Adjusting the share of S replaced by Se to reach a target lattice parameter c in LiS (P6_3/mmc)

We look for the share of S replaced by Se at which LiS (P6_3/mmc) has a lattice parameter c of 9.791 Å. A result within 0.030 Å of this counts as a match. All runs use r2SCAN in GPAW. Before we look for an answer, keep in mind that calculations can only be run at a fixed set of settings, namely 0, 25, 50, 75 and 100 %.

To start, we run the calculation at 0 %. It gives 9.620 Å. With 25 %, the next run gives 9.777 Å. We chose this setting because the first run, made at one end of the range, gave a value that was too low, which leaves only the settings on one side. Because this is within the tolerance, the search is finished after two runs.